Calculations with PBE in SIESTA were used to determine at which biaxial strain in the (001) plane the band gap of NaLaZr2O6 (Imm2) comes to 3.73 eV, within 0.01 eV. The geometries were taken from an earlier relaxation with PBEsol. Runs are available at 0, +1.2, +2.4 and +3.6 % and at no other settings, which means the setting in question can only be one of these.

A first calculation at +2.4 % yields 3.58 eV. This is too low, and since one run alone does not show which way to go, a second run is made at +1.2 %, giving 3.72 eV. The result is within the tolerance of the target, which concludes the search.